Screening crystals with the spinel structure that contain selenium by formation energy

I looked for a crystal among 10 crystals with the spinel structure that contain selenium with a formation energy of -0.6942 eV/atom within 0.0400 eV/atom, calculating one candidate at a time with PBEsol in Quantum ESPRESSO 7.5. For each candidate, the volume per atom is known from previous calculations:

```
candidate,volume per atom (Å³)
Y2MgSe4,27.4
CaCo2Se4,20.7
ZnAl2Se4,21.0
Mg2SiSe4,22.0
Cr2CdSe4,21.8
Zr2CuSe4,22.3
MgAl2Se4,22.1
Y2ZnSe4,26.1
Zr2AuSe4,24.1
MgCr2Se4,21.3
```

The choice of candidates rests on earlier results for crystals with the spinel structure that contain selenium: those with a larger volume per atom mostly have a lower formation energy. First candidate: Mg2SiSe4, giving -0.7814 eV/atom. That is too low, so the next candidate has a smaller volume per atom: MgCr2Se4, at 21.3 Å³. It gives -0.6793 eV/atom. So this crystal is the one that was wanted, and no further candidates need to be checked.